# Band gap of SnC (zinc blende) as a function of thickness of a hydrogen-capped film with (110) faces

Target: band gap of SnC (zinc blende) equal to 1.70 eV ± 0.06 eV, varying the thickness of a hydrogen-capped film with (110) faces. Method: PBEsol, run in GPAW. The set of permitted settings is restricted to 3.6, 5.3, 7.1 and 8.9 Å.

The first run, at 7.1 Å, gives 2.09 eV. Result above target, direction unknown. Second run at 3.6 Å: 2.93 eV.

The value moved away from the target. The setting is therefore changed in the opposite direction, to 8.9 Å, giving 1.73 eV. The tolerance is met, and no further runs are needed. The search took three runs.

Every run from the preceding description appears in the table below, in sequence.

```
thickness (Å)  band gap (eV)
7.1                     2.09
3.6                     2.93
8.9                     1.73
```